We searched 10 crystals of the ReO3 type for one with a band gap of 6.20 eV, to within 0.20 eV. Candidates were calculated one after the other with PBE in VASP 6.6.1.

Below, the candidates are listed together with their formation energy from earlier calculations.

| candidate | formation energy (eV/atom) |
|---|---|
| InF3 | -2.492 |
| WS3 | 0.004 |
| WSe3 | 0.208 |
| SbF3 | -2.293 |
| ScF3 | -3.968 |
| InH3 | 0.334 |
| AlF3 | -3.540 |
| MoO3 | -1.885 |
| AlCl3 | -1.235 |
| ReO3 | -1.585 |

Among crystals of the ReO3 type, a higher formation energy mostly goes with a smaller band gap, according to earlier results. This guides which candidate to try next.

We started with InF3, which gives 3.58 eV. Too low a value calls for a lower formation energy. The next candidate is ScF3, at -3.968 eV/atom, and it gives 6.09 eV. This crystal therefore meets the requirement, and no further candidates need to be calculated.